## Selection of sheets that contain bromine by band gap

The aim was to find which of 15 sheets that contain bromine had a band gap of 0.72 eV, within 0.08 eV. The band gap was calculated for one candidate at a time with rVV10 in the unnamed code. Earlier calculations had already given the mean nearest-neighbour distance for every candidate, as shown in the following table.

| candidate | form | mean nearest-neighbour distance (Å) |
|---|---|---|
| Ge2BrN | 2 layers | 2.20 |
| GaNiS2Br2 | single layer | 2.40 |
| YBr | 2 layers | 2.94 |
| Ga2Bi2As3Br3 | single layer | 2.59 |
| CrCuBr4 | 2 layers | 2.56 |
| NiBr2 | 3 layers | 2.57 |
| GePbI2Br2 | single layer | 2.99 |
| GeSnI2Br2 | 3 layers | 2.97 |
| CrSBr | 2 layers | 2.45 |
| PbBr2 | single layer | 3.08 |
| InBiI2Br4 | 3 layers | 2.83 |
| CdFeBr4 | single layer | 2.69 |
| BiBrO | 2 layers | 2.65 |
| MnNiBr2Cl2 | single layer | 2.52 |
| MoTe4Br | single layer | 2.82 |

Candidates were chosen using a trend seen in earlier results for sheets that contain bromine, where a larger mean nearest-neighbour distance mostly came with a larger band gap.

The search started from GePbI2Br2, which gave 2.00 eV. The result was above the target, and the next candidate was chosen with a smaller mean nearest-neighbour distance. This was BiBrO (2.65 Å), which gave 2.11 eV. For BiBrO, the value moved the wrong way despite the rule of thumb, which showed that the mean nearest-neighbour distance was not the only factor. The search was continued. To bring the value down, a smaller mean nearest-neighbour distance was needed. GaNiS2Br2, with a mean nearest-neighbour distance of 2.40 Å, came next and gave 0.00 eV. The straight line through the two latest results met the target at a mean nearest-neighbour distance of about 2.49 Å, and MnNiBr2Cl2, at 2.52 Å, was the nearest candidate left. It gave 0.25 eV. This was too low, so a crystal with a larger mean nearest-neighbour distance came next: Ga2Bi2As3Br3, with a mean nearest-neighbour distance of 2.59 Å. It gave 0.76 eV. The value was within the tolerance, so this crystal was taken as the result of the search.